**Worked example: choosing among sheets that contain tin by ionisation energy**

We want to find, among 10 sheets that contain tin, a crystal with an ionisation energy of 11.10 eV, allowing 0.06 eV either way. The ionisation energy is calculated one candidate after another with LDA in CP2K 2026.2.

For each candidate, the mean nearest-neighbour distance has been calculated before, and we gather these values in the table below.

```
candidate             form  mean nearest-neighbour distance (Å)
GeSn3TeSe4S3  single layer                                2.556
ZrTiSn2Se8    single layer                                2.579
ZrTiSn2S8     single layer                                2.442
GeSn3Se8      single layer                                2.610
SnF4          single layer                                1.928
SnBi2Te4      single layer                                3.064
CrSnTe3       single layer                                2.719
GeSnSe4       single layer                                2.573
SnSe2             5 layers                                2.697
SnTe          single layer                                2.858
```

Earlier results for sheets that contain tin show that mean nearest-neighbour distance and ionisation energy mostly move in opposite directions, so that a larger mean nearest-neighbour distance tends to go with a smaller value of ionisation energy. We use this to guide the choice among the candidates.

The first candidate is SnSe2, and its ionisation energy comes out as 5.85 eV.

Since the result is too low, we choose SnF4, whose mean nearest-neighbour distance of 1.928 Å is smaller. The calculation gives 11.13 eV.

The result meets the condition, so this is the crystal sought, found after two runs.